Calculations with PET-MAD-S 1.6 in UPET 0.3.1 were made, one candidate at a time, to find which of 10 crystals that contain tantalum reached a longitudinal speed of sound of 7.02 km/s, within 0.09 km/s.

The table below gives the mean atomic mass of every candidate, which was known beforehand.

| candidate | mean atomic mass (u) |
|---|---|
| HfTa2N3 (P-3m1) | 97.1 |
| TiTaNbC3 (I4mm) | 59.6 |
| HfTaC2 (C2/m) | 95.9 |
| Hf3TaSiC (Aem2) | 126.1 |
| Ta4CN (P-3) | 125.0 |
| Zr2TaC2N (I4/mmm) | 66.9 |
| TaNbAs2 (Pc) | 105.9 |
| ZrTaNb2N4 (P-6m2) | 64.3 |
| Hf2TaC3 (Immm) | 95.7 |
| Ta7Ir (Pm-3) | 182.4 |

Earlier results for crystals that contain tantalum showed that those with a higher mean atomic mass mostly had a lower longitudinal speed of sound, and this guided the choice of candidates.

First, Ta4CN was calculated, with a result of 5.26 km/s. As the result lay below the target, TiTaNbC3 was taken next for its lower mean atomic mass of 59.6 u, and it gave 7.21 km/s. A straight line through the last two results placed the target at a mean atomic mass of about 66.0 u. Of the remaining candidates, Zr2TaC2N came nearest, with 66.9 u, and gave 6.79 km/s. To bring the value up, the search moved to a lower mean atomic mass: ZrTaNb2N4, with 64.3 u, gave 7.02 km/s. The search therefore ended with this crystal, which came within the tolerance of the target.